A target Poisson's ratio of 0.3603, with a tolerance of 0.0005, is set for YTaW4 (F-43m). The required share of W replaced by Mo is located by calculations with MACE-MPA-0 in MACE. Runs are restricted to 0, 25, 50, 75 and 100 %.

The search is started at 25 %, where 0.3557 is obtained. The value falls short of the target. Since the direction is not known from a single run, a second run is made at 0 %, giving 0.3548. The search is reversed after a step in the wrong direction, and 50 % is calculated next, giving 0.3574. The last step went the right way but not far enough, so 75 %, further on, is run next. It gives 0.3602. At 75 %, the value of 0.3602 lies within the tolerance of the target, and the search is ended after four runs.